Calculations with r2SCAN+D3(BJ) in VASP 6.6.1 are used to identify which of 9 crystals that contain tin reaches a minimum direct gap of 1.0 eV, within 0.1 eV. The candidates are treated one at a time.

For each candidate, the mean nearest-neighbour distance is already known from previous calculations:

```
candidate   structure  mean nearest-neighbour distance (Å)
Hf2Sn2SeS7       P3m1                               2.5644
ZnCdSn2O4        P4mm                               2.1336
SnPbI6             R3                               2.9307
ZnSn2O3          Cmm2                               2.0674
ZnSn5O6          P4mm                               2.1609
SnO2           rutile                               2.0553
ZrSnSe4         P-3m1                               2.7001
GeSn3Se4S4      P-3m1                               2.5976
HfSn2SeS5          Cm                               2.5596
```

In crystals that contain tin, as earlier calculations show, a larger mean nearest-neighbour distance mostly coincides with a smaller minimum direct gap. The search takes this tendency as its guide.

Beginning with Hf2Sn2SeS7, the minimum direct gap is found to be 1.6 eV.

With the value above the target, SnPbI6 is chosen for its larger mean nearest-neighbour distance of 2.9307 Å. Its result is 1.0 eV.

This is the crystal the search was meant to find, and it took two runs to reach it.